# Finding the strain along [001] under uniaxial stress that gives TiPdSi2 (Pmn2_1) its wanted transverse strain

This search asks at which strain along [001] under uniaxial stress TiPdSi2 (Pmn2_1) reaches a transverse strain of 0.13 %, within 0.03 %. UPET with PET-MAD-S 1.6 supplies the values. The available runs use -1, -0.5, +0.5 and +1 %, and nothing lies in between.

The first run, at +0.5 %, gives -0.20 %.

The current result is too low. Since a crystal that is stretched in one direction usually shrinks across it, the next run moves to -1 %, which gives 0.32 %.

A straight line through the last two runs reaches the target at about -0.45 %. The nearest available setting is -0.5 %, and it gives 0.13 %.

That is close enough to the target of 0.13 %, and the search ends here.